This search looks for the biaxial strain in its plane at which the maximum zone-centre phonon frequency without LO shift of Ge2SeS (single layer) comes to 313 cm⁻¹, within 1 cm⁻¹. Each run uses PBE in GPAW 26.7.0. Only the values 0, +1.2, +2.4 and +4.8 % can be sampled in the calculations.

The first run, at 0 %, gives 302 cm⁻¹.

Run one used the outermost setting, and the value came out too low. The remaining settings are all on one side. The search moved to +1.2 %. This run gave 306 cm⁻¹.

A straight line through the last two runs reaches the target at about +3.3 %. The nearest available setting is +2.4 %, which gives 310 cm⁻¹.

The direction was right, but the step was too small. A run further on, at +4.8 %, gives 315 cm⁻¹.

The search stops here with no result within the tolerance. The neighbouring settings +2.4 % and +4.8 % bracket the target of 313 cm⁻¹. The closer one is +4.8 %, at 315 cm⁻¹. A linear estimate between them puts the target at about +3.8 %.